This search looks for the pressure at which the lattice parameter c of GaAlP2 (P-4m2) equals 5.400 Å within 0.004 Å. Each run is an r2SCAN calculation in VASP. Only the following settings can be used for a run: 0, 1.5, 3 and 4.5 GPa.

At 0 GPa, the first calculation yields 5.458 Å.

The value so far is too high. Since pressure usually shortens the lattice parameters, I moved to 1.5 GPa, which gave 5.429 Å.

Drawing a straight line through the last two points, I expect the target at about 3.0 GPa. The run at 3 GPa, the nearest setting, gives 5.401 Å.

The value is within the tolerance, which completes the search in three runs.